Runs with r2SCAN in VASP 6.6.1 were made to find the pressure at which NbMoN2 (P-3m1) had a lattice parameter a of 2.896 Å, within 0.002 Å. The set of settings at which runs could be made was restricted to 0, 5, 10 and 15 GPa.

A first calculation was made at 0 GPa. The result was 2.926 Å. The run left the value too high. As pressure usually shortens the lattice parameters, the setting was moved to 5 GPa, and the result was 2.910 Å.

From the last two runs, a linear estimate placed the target near 9.4 GPa. The nearest available setting, 10 GPa, gave 2.895 Å. With the result within the tolerance around the target of 2.896 Å, the search was complete after three runs.